The task is to find, among 12 crystals of space group I4/mmm that contain germanium, a crystal whose maximum zone-centre phonon frequency without LO shift is 221.28 cm⁻¹, with a tolerance of 4.00 cm⁻¹. Each candidate is calculated in turn using PET-OMAD-S in UPET. The following table shows the mean nearest-neighbour distance of the candidates, as found in earlier calculations.

| candidate | mean nearest-neighbour distance (Å) |
|---|---|
| NbGe2 | 2.7473 |
| CaPd2Ge2 | 2.6408 |
| YRu2Ge2 | 2.5722 |
| MgGe2SeS2 | 2.6745 |
| TiGe3 | 2.6905 |
| Ge3Te2S | 2.7512 |
| CaCo2Ge2 | 2.4562 |
| TaGe2 | 2.7501 |
| MoGe2 | 2.6657 |
| WGe2 | 2.6750 |
| W2Ge3 | 2.6563 |
| LaScGe | 2.9767 |

For crystals of space group I4/mmm that contain germanium, previous results indicate that the maximum zone-centre phonon frequency without LO shift is mostly lower where the mean nearest-neighbour distance is larger. The search makes use of this when choosing the next crystal.

We start with CaPd2Ge2. Its maximum zone-centre phonon frequency without LO shift is 240.87 cm⁻¹. That is too high, so the next candidate is a crystal with a larger mean nearest-neighbour distance: TiGe3, whose mean nearest-neighbour distance is 2.6905 Å. It gives 223.25 cm⁻¹. Since this agrees with 221.28 cm⁻¹, the crystal sought has been found, after two runs.